This memo tracks a search through 12 point defects in crystals that contain oxygen for a change in volume per atom of 1.4 %, within 0.2 %. Each candidate is run separately with r2SCAN in the unnamed plane-wave code.

Here is the distance to the site's neighbours of each candidate, taken from earlier calculations:

```
candidate,crystal structure,defect,mean distance to neighbours (Å)
Sr4SnO6,R-3c,"In-doped, cell of 44 atoms",2.176
Sr3SiO,Imma,"Sb-doped, cell of 40 atoms",3.642
Al4SnO8,C2/m,25% Pb,2.354
ZnWO4,P2/c,12.5% N,2.048
LaNiO3,R-3c,"H-doped, cell of 40 atoms",1.806
Li2NbOsO6,R-3,"V-doped, cell of 40 atoms",1.885
Cs4AgAu3O4,Fmm2,"Co-doped, cell of 36 atoms",1.775
MgZn5O6,P3m1,"Cl-doped, cell of 36 atoms",2.430
Bi2SeO2,I4/mmm,12.5% Te,3.588
Al2CoO4,spinel,"Ga-doped, cell of 56 atoms",1.866
SiGeSn2O8,Cmm2,"Nb-doped, cell of 48 atoms",2.039
CdO,rock salt,"Cu-doped, cell of 32 atoms",2.223
```

Within point defects in crystals that contain oxygen, the change in volume per atom is mostly larger when the distance to the site's neighbours is larger, based on earlier results. We lean on that here.

The first candidate is Co-doped Cs4AgAu3O4, and its change in volume per atom comes out at -0.6 %. Too low. Next is ZnWO4 with 12.5% N, whose distance to the site's neighbours is larger at 2.048 Å, and it gives 1.4 %. That matches the target of 1.4 %, and the search ends with this crystal.